Which of 8 crystals that contain silicon has an effective electron mass of 0.50 mₑ, within 0.03 mₑ? To answer this, PBE calculations are run in GPAW with local orbitals on one candidate after another. Before these calculations, the structures were relaxed with a different method, PBEsol.

Earlier calculations give the minimum direct gap for each candidate, as shown in the following table.

| candidate | minimum direct gap (eV) |
|---|---|
| ZrHfSiGeO8 (I-4m2) | 4.9 |
| Ge2SiN4 (Pm) | 3.0 |
| Si3SnO8 (C2) | 3.6 |
| SiSn3C4 (P-43m) | 1.8 |
| Si2CO6 (C222) | 6.3 |
| Si14GeSn (P-42m) | 0.4 |
| SiSnC2 (P3m1) | 2.1 |
| HfSiGeSnO8 (I-4m2) | 2.8 |

Earlier results for crystals that contain silicon indicate that a larger minimum direct gap mostly goes together with a larger effective electron mass. The choice of candidates was based on this.

1. For Ge2SiN4, the first candidate, the effective electron mass is 0.33 mₑ.
2. The value falls short of the target, and the search therefore moves to a larger minimum direct gap. For ZrHfSiGeO8, with a minimum direct gap of 4.9 eV, the result is 1.47 mₑ.
3. A straight line through the last two results puts the target at a minimum direct gap of about 3.3 eV. Of the remaining candidates, Si3SnO8 comes nearest, with 3.6 eV, and it gives 0.83 mₑ.

The search therefore ends here. Following the guiding rule and the values computed so far, a minimum direct gap between 3.0 eV and 3.6 eV would be expected for the crystal sought, although no untried candidate falls between these two values. The nearest result, against a target of 0.50 mₑ, was 0.33 mₑ for Ge2SiN4.